Using UPET at the PET-OMat-S level, we search for the biaxial strain in the (001) plane at which MgSiN2 (Pna2_1) attains a density of 3.114 g/cm³, to within 0.005 g/cm³. The settings considered here are limited to -0.8, 0, +0.8 and +1.6 %.

At 0 %, the first run returns 3.075 g/cm³.

The result to date is too low. It is established that stretching a crystal usually lowers its density, so the search continues with -0.8 %, for which a value of 3.112 g/cm³ is obtained. Agreement with 3.114 g/cm³ is thus achieved within the tolerance, concluding the search after two runs.